# Selecting from crystals that contain carbon by formation energy

We look for a crystal with a formation energy of 0.15 eV/atom within 0.02 eV/atom among 10 crystals that contain carbon. Each candidate gets its own rVV10 calculation in the unnamed plane-wave code.

Earlier calculations give the volume per atom of each candidate, as the following table lists.

```
candidate  structure  volume per atom (Å³)
CS2             R-3c                25.205
H3C4S2NO         P-1                12.155
Te2C            R-3c                33.372
H8SeC9        P2_1/c                10.236
AsH5C4SO4        P-1                11.913
H8C9S         P2_1/c                 9.737
H5C4SNO4         P-1                 9.923
Te2H3C4NO        P-1                14.601
H3Se2C4NO        P-1                13.005
PH5C4SO4         P-1                11.847
```

To choose candidates, we use a trend from earlier results: among crystals that contain carbon, a larger volume per atom mostly comes with a higher formation energy.

A first calculation for PH5C4SO4 yields -0.45 eV/atom.

That is too low, so we take a crystal with a larger volume per atom: CS2, with 25.205 Å³. It gives 0.14 eV/atom.

The answer is CS2: its value of 0.14 eV/atom meets the target of 0.15 eV/atom after two runs.